This search covers 10 crystals that contain aluminium. The target is a band gap of 0.9 eV, within 0.2 eV, calculated with LAK in VASP 6.6.1 for one candidate at a time.

For each candidate, previous calculations provide the mean nearest-neighbour distance, as shown below.

```
candidate  structure  mean nearest-neighbour distance (Å)
Lu2NbAlO7         Cm                                 1.89
Al3NiRhIr       P3m1                                 2.54
LaYAl2O6         R32                                 2.00
GaAlN2         P-6m2                                 1.92
AlGaCo2       P4/mmm                                 2.48
AlW3C2      P6_3/mmc                                 2.25
AlGaIn4N6         P3                                 2.02
Al2InN3         P3m1                                 1.93
AlGaIn4P6         Cm                                 2.49
LaYAl2O6        Imm2                                 2.00
```

Among crystals that contain aluminium, a larger mean nearest-neighbour distance has in earlier results mostly gone with a smaller band gap. The search makes use of this.

First, AlGaCo2 is calculated, giving 0.0 eV. The result falls short of the target, so the search turns to a smaller mean nearest-neighbour distance. With AlGaIn4N6, whose mean nearest-neighbour distance is 2.02 Å, the value is 1.0 eV. The crystal therefore meets the requirement, and the search stops after two runs.